Using VASP 6.6.1 with LDA, we calculate the ionisation energy of 10 sheets that contain zirconium one at a time, until one reaches 6.746 eV within 0.040 eV. Before these calculations, the structures were relaxed with a different method, PBE+D3(BJ). Earlier calculations provide the band gap of every candidate, which we collect here.

| candidate | form | band gap (eV) |
|---|---|---|
| ZrSe3 | single layer | 0.22 |
| ZrSn3S8 | 2 layers | 0.58 |
| ZrSnSe3S | single layer | 0.68 |
| ZrHfSnSe6 | 2 layers | 0.21 |
| ZrMo2O8 | 2 layers | 3.17 |
| ZrSn3Se8 | 2 layers | 0.20 |
| ZrHfSe4 | single layer | 0.29 |
| ZrHf2Se3S3 | 2 layers | 0.46 |
| ZrHfS4 | 3 layers | 0.87 |
| ZrHfSn2S8 | 2 layers | 1.10 |

The choice is guided by what earlier results show for sheets that contain zirconium. Within this group, a larger band gap mostly comes with a higher ionisation energy.

1. We start the search with ZrSe3 and obtain 5.434 eV.
2. Since the value is too low, the next candidate should have a larger band gap. We take ZrHfSn2S8, with 1.10 eV, which gives 6.737 eV.

The result lies within the tolerance, which makes this the crystal sought. No further candidates need to be checked.